This exercise finds the biaxial strain in the (001) plane giving Cs2PdI6 (I4/mmm) a density of 5.270 g/cm³, within 0.009 g/cm³. All runs are PBEsol calculations in CP2K. The calculations can be set up for the following settings and no others: -1, -0.5, 0, +0.5 and +1 %.

Starting at +1 % gives 5.176 g/cm³. It is known that stretching a crystal usually lowers its density. The value so far is too low, so the next run uses 0 %, with a result of 5.267 g/cm³. The value is close enough to the target, so the search ends after two runs.